### Tuning the volume per atom of AlCoAg (P3m1) by biaxial strain in the (0001) plane

Aim: the biaxial strain in the (0001) plane that brings the volume per atom of AlCoAg (P3m1) to 14.93 Å³, within 0.02 Å³. Method: EAM in LAMMPS. The protocol allows runs at 0, +0.8, +1.6 and +2.4 % and at no other settings.

I begin with a run at +0.8 % and obtain 15.07 Å³. The last run left the value too high. Given that stretching a crystal usually gives it more volume, the next setting should be 0 %. With it I get 14.94 Å³. That meets the target of 14.93 Å³ within the tolerance, and the search ends after two runs.